Among 8 crystals that contain magnesium, a crystal is sought whose band gap lies within 0.08 eV of 4.13 eV. The band gap is obtained candidate by candidate from PBE0 calculations in the unnamed plane-wave code. The geometries were not relaxed in the present calculations. They had been relaxed earlier with PBE.

For all candidates the mean atomic mass is available in advance. The values are as follows.

<table>
<tr><th>candidate</th><th>mean atomic mass (u)</th></tr>
<tr><td>Mg3ZnO4 (Pm-3m)</td><td>25.3</td></tr>
<tr><td>MgTiO3 (R-3)</td><td>24.0</td></tr>
<tr><td>Mg2SiSnO6 (R3)</td><td>29.1</td></tr>
<tr><td>MgGeO3 (C2/m)</td><td>29.0</td></tr>
<tr><td>Mg2SiO4 (spinel)</td><td>20.1</td></tr>
<tr><td>MgZnO2 (P3m1)</td><td>30.4</td></tr>
<tr><td>MgS (P6_3mc)</td><td>28.2</td></tr>
<tr><td>MgSe (rock salt)</td><td>51.6</td></tr>
</table>

Earlier results for crystals that contain magnesium show that those with a higher mean atomic mass mostly have a smaller band gap, and this guides the choice of candidates. The first candidate is Mg2SiO4, whose band gap comes out as 7.38 eV. Since the value exceeds the target, the next candidate was chosen with a higher mean atomic mass. This is MgZnO2, at 30.4 u, and the result was 4.11 eV. This identifies the crystal sought, and no further candidates need to be examined.